**Crystals that contain magnesium: a search by refractive index**

We search 10 crystals that contain magnesium for one with a refractive index of 1.904, allowing 0.030 either way. Each candidate is calculated on its own, with PBE in VASP. The table below lists the minimum direct gap for each candidate, taken from earlier calculations.

| candidate | structure | minimum direct gap (eV) |
|---|---|---|
| MgZnO2 | P4/mmm | 2.60 |
| Y2Mg3As4 | P-43m | 1.71 |
| MgCd2S3 | P3m1 | 1.52 |
| MgO | P6_3mc | 3.46 |
| MgS | rock salt | 3.62 |
| CsMgBr3 | P6_3/mmc | 4.04 |
| CsMgF3 | cubic perovskite | 6.70 |
| MgSiO3 | R-3 | 5.94 |
| MgSiO3 | C2/c | 4.72 |
| Mg2Se3C2O3 | C2 | 2.26 |

For crystals that contain magnesium, a larger minimum direct gap mostly goes with a lower refractive index, as earlier results show. That helps us decide which candidate to try.

For MgCd2S3, the first one we try, the refractive index is 2.307. The value is above the target. We move to a larger minimum direct gap and pick MgO, with 3.46 eV, which gives 1.736. Following a straight line through the two latest results, we want a minimum direct gap near 2.89 eV. MgZnO2, with 2.60 eV, is the closest one left. It gives 2.076. Here the search comes to an end without a hit. To see why, look at the range: based on what we have computed and the rule behind the search, the minimum direct gap should sit between 2.60 eV and 3.46 eV. Every candidate still left lies outside it. Of the crystals we did compute, MgO came closest, with 1.736.